Finding the pressure that gives CdS (zinc blende) a wanted density

Our aim is to tune the pressure until the density of CdS (zinc blende) equals 4.810 g/cm³ within 0.010 g/cm³, with every step computed using PET-MAD-S 1.6 in UPET. The calculations, however, can only be carried out at 0, 1, 2 and 4 GPa, and at no other settings.

The first run, at 0 GPa, gives 4.730 g/cm³. The result up to this point is too low. It is known that pressure raises the density, so the setting has to be shifted accordingly, and with 1 GPa the calculation gives 4.807 g/cm³. Since this is within the tolerance, no further runs are needed, and the search ends after two runs.